To find the share of Ge replaced by Sn at which SiGe2C (Pmn2_1) attains a density of 5.73 g/cm³, within 0.05 g/cm³, we performed a series of PBEsol calculations with GPAW 26.7.0. Since runs are possible only at 0, 37.5, 50, 87.5 and 100 %, the answer is restricted to these values.

An initial calculation at 37.5 % yields 5.56 g/cm³.

This value is too low, and since a single run does not show in which direction to proceed, a second calculation was performed at 87.5 %, giving 6.05 g/cm³.

A straight line through the last two results reaches the target at about 55 %. The nearest available setting is 50 %, which gives 5.72 g/cm³.

This is close enough to the target of 5.73 g/cm³ to fall within the tolerance, which ended the search.

A complete record of the runs discussed above is given in the table that follows, in the order of their execution.

```
share replaced (%)  density (g/cm³)
37.5                           5.56
87.5                           6.05
50                             5.72
```